To find the biaxial strain in its plane that brings the mean nearest-neighbour distance of WTe2 (single layer) to 2.7056 Å within 0.0005 Å, runs with PBEsol in GPAW are made at several settings. Runs could be performed at -1, -0.5, 0, +0.5 and +1 % and at no other settings.

Starting at 0 %, the value obtained is 2.7082 Å. The value so far was too high. Since stretching a crystal usually moves its atoms apart, the next run moved to -1 %, which gave 2.7029 Å. A straight line through the last two runs reaches the target at about -0.49 %. The nearest available setting is -0.5 %, which gives 2.7055 Å. That result is within the tolerance, and no further runs were needed.